### Which of the crystals of space group P3m1 that contain nitrogen has the wanted maximum zone-centre phonon frequency without LO shift

Problem: which of 15 crystals of space group P3m1 that contain nitrogen has a maximum zone-centre phonon frequency without LO shift of 691.73 cm⁻¹, to within 30.00 cm⁻¹? We calculate the maximum zone-centre phonon frequency without LO shift with r2SCAN in VASP 6.6.1, one candidate at a time. As a guide we use the mean atomic mass, known for all candidates and listed below.

\begin{tabular}{lr}
\hline
candidate & mean atomic mass (u) \\
\hline
InB2PN2 & 32.6 \\
AlIn2AsN2 & 59.9 \\
InB3N4 & 25.4 \\
YScIn2N4 & 52.4 \\
GaBPN & 31.4 \\
ScGaIn2N4 & 50.0 \\
GaInN2 & 53.1 \\
GaAlN2 & 31.2 \\
GaAl3N4 & 25.8 \\
MgSnN2 & 42.8 \\
Al3InN4 & 31.5 \\
In3P2N & 70.1 \\
In3BN4 & 51.4 \\
In2PN & 68.7 \\
GaBN2 & 27.1 \\
\hline
\end{tabular}

Among crystals of space group P3m1 that contain nitrogen, a higher mean atomic mass has so far mostly gone with a lower maximum zone-centre phonon frequency without LO shift. This guides the choice of the next candidate.

The first candidate is InB3N4, and its maximum zone-centre phonon frequency without LO shift comes out as 1239.00 cm⁻¹. The value exceeds the target. Next is AlIn2AsN2, with a higher mean atomic mass, namely 59.9 u. The calculation gives 629.08 cm⁻¹. A straight line through the last two results puts the target at a mean atomic mass of about 56.4 u. Of the crystals left, GaInN2 comes nearest (53.1 u), and it gives 660.89 cm⁻¹. A linear estimate from the last two points suggests a mean atomic mass near 46.5 u. The closest remaining candidate is ScGaIn2N4, at 50.0 u, which gives 669.50 cm⁻¹. So this is the crystal we were looking for.